## A crystal with the wanted change in volume per atom among indium-doped crystals that contain phosphorus

I looked for a change in volume per atom of 0.525 %, within 0.060 %, among 13 indium-doped crystals that contain phosphorus. Each candidate was calculated in turn, using PET-MAD-S 1.6 in UPET 0.3.1.

Earlier calculations give the distance to the site's neighbours for each candidate:

| candidate | crystal structure | defect | mean distance to neighbours (Å) |
|---|---|---|---|
| Mg2CdAsP | P3m1 | In-doped, cell of 30 atoms | 2.6315 |
| CaMgHf2P4 | P4/mmm | In-doped, cell of 64 atoms | 2.6982 |
| CdSnP2 | R3m | In-doped, cell of 28 atoms | 2.5478 |
| Al3GaP2N2 | P3m1 | In-doped, cell of 32 atoms | 2.2047 |
| Al4GaP5 | R3m | In-doped, cell of 30 atoms | 2.5189 |
| MgGeP2 | I-42d | In-doped, cell of 40 atoms | 2.5218 |
| Zn2Si2As3P | C2 | In-doped, cell of 48 atoms | 2.5574 |
| GaAlP2 | Cm | In-doped, cell of 32 atoms | 2.5102 |
| GaP | wurtzite | In-doped, cell of 36 atoms | 2.5044 |
| AlGa3PN3 | P3m1 | In-doped, cell of 32 atoms | 2.1530 |
| AlGaAsP | Pmm2 | In-doped, cell of 32 atoms | 2.5679 |
| Ga5As4P | I-4 | In-doped, cell of 30 atoms | 2.5951 |
| Al2Ga3As2P3 | R3m | In-doped, cell of 30 atoms | 2.5758 |

For indium-doped crystals that contain phosphorus, earlier results show a clear trend. A larger distance to the site's neighbours usually means a smaller change in volume per atom. So I picked candidates with that in mind.

First up was In-doped Zn2Si2As3P. The result was 1.426 %. The value was too high, so the next candidate needed a larger distance to the site's neighbours. In-doped CaMgHf2P4 has 2.6982 Å. Its result was 0.367 %. From the last two results, a linear estimate suggests a distance to the site's neighbours of about 2.6772 Å. So I ran In-doped Mg2CdAsP, whose distance to the site's neighbours of 2.6315 Å is closest. That gave 0.539 %. This one fits, so I stopped here.